Search over pressure for a chosen mean nearest-neighbour distance of Y2GaAg (P4/mmm)

The mean nearest-neighbour distance of Y2GaAg (P4/mmm) depends on the pressure. The aim is a value of 3.04 Å, within 0.01 Å. The runs use PBE in CP2K. Calculations are available only at 0, 1.5, 3 and 6 GPa.

At 0 GPa, the first run gives 3.12 Å. A result that is too high calls for a change of setting. The change is chosen because pressure usually brings the atoms closer together. 3 GPa is taken next. It yields 3.08 Å. A linear estimate gives about 6.0 GPa. The run is made at 6 GPa, as close as the settings allow. The result is 3.04 Å. The tolerance is met. The search took three runs in total.

Below, each run appears as one row. The rows follow the order in which the runs were made.

| pressure (GPa) | mean nearest-neighbour distance (Å) |
|---|---|
| 0 | 3.12 |
| 3 | 3.08 |
| 6 | 3.04 |